## Screening crystals that contain germanium by shear modulus

This search looks for a shear modulus of 49 GPa, within 3 GPa, among 13 crystals that contain germanium. Each candidate is calculated in turn with SevenNet-0 in SevenNet. Known values of the formation energy, from earlier calculations, are listed for each candidate in the table.

```
candidate,structure,formation energy (eV/atom)
SiGeSn2O8,Cmmm,-1.8394
Ge9Pb,R3m,0.0661
ZnGeAs2,P-4m2,-0.1657
Mg10GeBi,C2,-0.0298
Ni8Si3Ge5,Pm,-0.3749
TiSi3Ge4,P-43m,0.1555
MgGe2O5,Cmcm,-1.9261
CoNiPd2Si2Ge2,Pm,-0.4055
TiGeO3,cubic perovskite,-1.9667
ZrHfGe2O8,I-4m2,-2.5735
CoNiSiGe,Pmc2_1,-0.4130
Co3W3Si2Ge,P-62m,-0.3007
Hf2Si3Ge,C2,-0.5221
```

The choice of candidates follows a trend in earlier results for crystals that contain germanium. There, a higher formation energy mostly comes with a lower shear modulus.

CoNiSiGe is calculated first. The result is 42 GPa. Since the value is below the target, we try SiGeSn2O8, with a lower formation energy of -1.8394 eV/atom. This gives 109 GPa. A straight line through the last two results puts the target at a formation energy of about -0.5620 eV/atom. Among the remaining candidates, Hf2Si3Ge comes nearest, at -0.5221 eV/atom. It gives 50 GPa. This crystal is therefore the one sought, and the search ends.